We calculate the volume per atom of Mn (bcc) with PBEsol in Quantum ESPRESSO 7.5 at several values of the pressure, and stop when it reaches 10.15 Å³ within 0.02 Å³. We restrict the search to 0, 3, 6 and 9 GPa, since the setup allows runs at these settings only.

We begin with a run at 0 GPa, which gives 10.49 Å³. The current value is too high, and pressure lowers the volume per atom. The next run therefore uses 6 GPa and returns 10.26 Å³. A linear estimate from the last two runs puts the target near 8.9 GPa. We run the nearest available setting, 9 GPa, and get 10.16 Å³. The result matches 10.15 Å³ within the tolerance, and the search stops after three runs.